## Determination of the share of O replaced by N that yields a target gap between filled and empty levels in SiO2 (Ima2)

The question addressed here is at which share of O replaced by N the gap between filled and empty levels of SiO2 (Ima2) reaches 0.588 eV, within 0.030 eV. It is answered by PBEsol calculations in VASP. Calculations can be carried out only at 0, 4.17, 6.25 and 12.5 %.

At 6.25 %, the first calculation yields 0.663 eV. The first result lies above the target, but the direction in which to proceed cannot be inferred from one run. At 0 %, the value is 5.709 eV. The last step was in the wrong direction. A run on the other side, at 12.5 %, yields 0.590 eV. The target, 0.588 eV, is thus reached within the tolerance after three runs.